The target is a Debye temperature of 530.49 K ± 10.00 K. Among 11 crystals that contain silicon, candidates are calculated one by one using PET-OMat-S (UPET 0.3.1). For each candidate, the volume per atom is available from earlier calculations and is given in the table below.

```json
[
  {"candidate": "Li4SiGeSe6 (Cm)", "volume per atom (Å³)": 24.049},
  {"candidate": "Al3Mo3SiGe2 (C2)", "volume per atom (Å³)": 14.939},
  {"candidate": "Ni3Pd2RuSi3 (Amm2)", "volume per atom (Å³)": 12.563},
  {"candidate": "Fe6SiSn2 (P-62m)", "volume per atom (Å³)": 14.150},
  {"candidate": "Si5Ge6Sn (Cm)", "volume per atom (Å³)": 23.086},
  {"candidate": "SiGe4C (Cm)", "volume per atom (Å³)": 19.528},
  {"candidate": "ZnSiSbAs (I2_12_12_1)", "volume per atom (Å³)": 25.208},
  {"candidate": "ThNi2Si2 (I4/mmm)", "volume per atom (Å³)": 15.875},
  {"candidate": "Co3IrSi4 (R3)", "volume per atom (Å³)": 11.627},
  {"candidate": "HfCoIr2Si4 (Pm)", "volume per atom (Å³)": 14.626},
  {"candidate": "HfSi4GeN8 (I-4)", "volume per atom (Å³)": 10.963}
]
```

Previous results for crystals that contain silicon establish a tendency for the Debye temperature to be lower where the volume per atom is larger. The search makes use of this.

1. Starting with Li4SiGeSe6, the Debye temperature is 229.36 K.
2. The value falls short of the target. Co3IrSi4, whose volume per atom is smaller at 11.627 Å³, is calculated next. It gives 490.08 K.
3. The last value lies below the target. Moving to a smaller volume per atom, HfSi4GeN8 (10.963 Å³) is calculated, and 622.07 K is obtained.

The search ends without a match. Based on the results so far and the rule guiding the search, the sought crystal should have a volume per atom between 10.963 Å³ and 11.627 Å³, but none of the untried candidates falls in this range. The closest result is that of Co3IrSi4, with 490.08 K.